At which biaxial strain in the (0001) plane does the volume per atom of Sc4InN5 (R-3m) reach 12.232 Å³, within 0.030 Å³? Calculations with r2SCAN in VASP are used to answer this question. Calculations are available only at the following settings: 0, +1, +2 and +3 %.

The search begins at 0 %, where the result is 11.713 Å³.

It is well established that stretching a crystal usually gives it more volume. As the current result was too low, the setting +1 % was the sensible next choice, and it returned 11.887 Å³.

A straight line through the previous two results meets the target at approximately +3.0 %. Running at the nearest available setting, +3 %, gives 12.250 Å³.

This meets the target within the tolerance, and three runs were needed in all.